A target volume per atom among crystals of space group C2/m

The target is a volume per atom of 14.5 Å³, with a tolerance of 0.3 Å³, and the candidates are 10 crystals of space group C2/m. Their volume per atom is calculated one by one with PBE in VASP 6.6.1. For all candidates the mean atomic mass is available in advance, as shown below.

| candidate | mean atomic mass (u) |
|---|---|
| Sn2P | 89 |
| PbO2 | 80 |
| Mg3Cd2O5 | 38 |
| Cd3O4 | 57 |
| SnO | 67 |
| Zn3O | 53 |
| Al3B2P | 22 |
| CaGa2O2 | 42 |
| RuB4 | 29 |
| Na3AlO3 | 21 |

Earlier results suggest a useful rule for crystals of space group C2/m: where the mean atomic mass is higher, the volume per atom is mostly larger as well. The search followed this rule in choosing candidates.

As a starting point, PbO2 is calculated, giving a volume per atom of 14.9 Å³. With the result too high, SnO is chosen next for its lower mean atomic mass of 67 u. It gives 19.0 Å³. For SnO, the value moved away from the target rather than towards it. The mean atomic mass therefore does not determine the outcome on its own, and the search goes on. Since the result lies above the target, the next candidate should have a lower mean atomic mass. This is CaGa2O2, with 42 u, and its calculation gives 20.0 Å³. The result for CaGa2O2 moved away from the target, contrary to the rule of thumb, which shows that the mean atomic mass is not the only factor. The search nevertheless continues. Since the result lies above the target, the next candidate should have a lower mean atomic mass. This is Na3AlO3, with 21 u, and its calculation gives 14.3 Å³. Since this lies within the tolerance, the crystal in question is the one sought, and the search stops after four runs.